Calculations with PBEsol in VASP were used to determine at which biaxial strain in the (0001) plane the strain normal to the plane of Co3NiSi3Ge (R3) comes to 0.869 %, within 0.200 %. Runs are available at -2, -1, +1 and +2 % and at no other settings, which means the setting in question can only be one of these.

The initial run is made at +2 % and gives -1.487 %. It is known that a crystal that is stretched in a plane usually gets thinner across it. With the current value too low, this pointed the search toward +1 %, and the run there gave -0.766 %. From a straight line through the last two runs, the target should be reached at about -1.3 %. The next run is therefore made at -1 %, the nearest setting available, and gives 0.815 %. The result is within the tolerance of the target, which concludes the search.